**Density of Ge2SiN4 (P2_1/m) as a function of biaxial strain in the (001) plane**

The task is to find the biaxial strain in the (001) plane at which the density of Ge2SiN4 (P2_1/m) reaches 4.58 g/cm³, within 0.01 g/cm³. PBEsol calculations in GPAW 26.7.0 provide the answer. The setup permits calculations at 0, +0.5, +1 and +1.5 % and at no other settings.

The search begins at +1.5 %, which gives 4.51 g/cm³. The current result is too low, and stretching a crystal usually lowers its density. The search therefore tries +1 % next and obtains 4.53 g/cm³. A linear estimate from the last two results points to roughly −0.25 %, so the next run goes to 0 %, the closest available setting, and returns 4.59 g/cm³. This lies within the tolerance around the target of 4.58 g/cm³, so the search stops after three runs.